# A crystal with a chosen minimum direct gap among crystals of space group Pmm2 that contain oxygen

The task is to find which of 10 crystals of space group Pmm2 that contain oxygen has a minimum direct gap of 2.636 eV, to within 0.030 eV. We work through the candidates one by one. The calculations use SCAN in VASP. Before these calculations, the structures had been relaxed with a different method, r2SCAN. The following table lists the mean atomic mass of the candidates, which is already known.

```
candidate,mean atomic mass (u)
Ti2SnPb3O9,65.3
Ba3HfTi2O9,55.3
ZrTi2Pb3O9,63.5
Sr2HfTiO6,49.8
ZrHf2TiO8,52.0
Ta3NbO10,56.8
Ba2SrTi3O9,43.3
HfTi2Pb3O9,69.3
Zr3TiO8,37.5
BaSrZr2O6,50.3
```

The choice was guided by earlier results for crystals of space group Pmm2 that contain oxygen. In that group, those with a higher mean atomic mass mostly have a smaller minimum direct gap.

Our first candidate is Zr3TiO8, with a calculated minimum direct gap of 3.168 eV.

That value is too high. We move to a higher mean atomic mass and take BaSrZr2O6, whose mean atomic mass is 50.3 u. The result is 4.070 eV.

BaSrZr2O6 did not behave as expected. Its result is further from the target. This shows that mean atomic mass is not the only factor. We keep searching. Since the result is too high, we look for a higher mean atomic mass. HfTi2Pb3O9 has 69.3 u. Its result is 2.615 eV.

The value is close enough to 2.636 eV. This crystal is the answer.